Task: find, among 9 crystals of space group P-3m1, a crystal whose minimum direct gap is 1.29 eV (tolerance 0.08 eV). Method: rev-vdW-DF2, program: CP2K, one candidate per run.

The table gives the mean nearest-neighbour distance of the candidates, taken from earlier calculations.

```
candidate	mean nearest-neighbour distance (Å)
Cd2Bi2Se5	2.878
PbBi4Te7	3.180
ZrSn2S6	2.601
Sr2Bi2Se5	3.022
Rb2PtF6	2.193
Na2PtF6	2.104
Pd3P2S8	2.128
Ba2Bi2Se5	3.110
Ca2Bi2Se5	2.934
```

In earlier results for crystals of space group P-3m1, the mean nearest-neighbour distance and the minimum direct gap mostly move in opposite directions: a larger mean nearest-neighbour distance, a smaller minimum direct gap. This trend guides the search among the candidates. The search begins with Rb2PtF6, which gives 2.56 eV. The value is above the target. The next candidate, Cd2Bi2Se5, has a larger mean nearest-neighbour distance of 2.878 Å and yields 0.24 eV. A line through the last two points meets the target at a mean nearest-neighbour distance of about 2.568 Å. ZrSn2S6, with 2.601 Å, lies closest and yields 1.41 eV. After three runs, the search stops here. The rule and the results so far place the mean nearest-neighbour distance of the wanted crystal between 2.601 Å and 2.878 Å. No untried candidate has a mean nearest-neighbour distance in that range. The closest value came from ZrSn2S6, with 1.41 eV.